Using GLLB-SC in GPAW 26.7.0, we calculate the band gap of 14 crystals that contain silicon one at a time until we find one that reaches 2.4 eV within 0.2 eV. All crystal structures had first been relaxed with r2SCAN, and the calculations were then carried out on those structures. The mean atomic mass of each candidate is known beforehand and is listed below.

```json
[
  {"candidate": "TiSiO4 (Cmmm)", "mean atomic mass (u)": 23},
  {"candidate": "Mg2SiGeP4 (I-4)", "mean atomic mass (u)": 34},
  {"candidate": "Si7Sn (I-42m)", "mean atomic mass (u)": 39},
  {"candidate": "HfSi3C4 (Amm2)", "mean atomic mass (u)": 39},
  {"candidate": "Hf3Si3N8 (C2)", "mean atomic mass (u)": 52},
  {"candidate": "Si3GeO8 (Pmmm)", "mean atomic mass (u)": 24},
  {"candidate": "ZrSi7C8 (P3m1)", "mean atomic mass (u)": 24},
  {"candidate": "Si3Sn (P-4m2)", "mean atomic mass (u)": 51},
  {"candidate": "SiO2 (I-42d)", "mean atomic mass (u)": 20},
  {"candidate": "Si2Ge3Sn (I-4m2)", "mean atomic mass (u)": 65},
  {"candidate": "Si7Sn (Amm2)", "mean atomic mass (u)": 39},
  {"candidate": "SiSn (Pnnm)", "mean atomic mass (u)": 73},
  {"candidate": "Si2GeC3 (P6_3mc)", "mean atomic mass (u)": 27},
  {"candidate": "Ca3SiSe (Imma)", "mean atomic mass (u)": 45}
]
```

For crystals that contain silicon, earlier results suggest that the mean atomic mass and the band gap tend to move in opposite directions: a higher mean atomic mass mostly comes with a smaller band gap. This helps us choose among the candidates. For the first candidate, Si2GeC3, the band gap comes to 3.0 eV. This is too high, so a crystal with a higher mean atomic mass is chosen next: Mg2SiGeP4, with a mean atomic mass of 34 u. It gives 2.5 eV. That falls within the tolerance, so the search ends here with this crystal after two runs.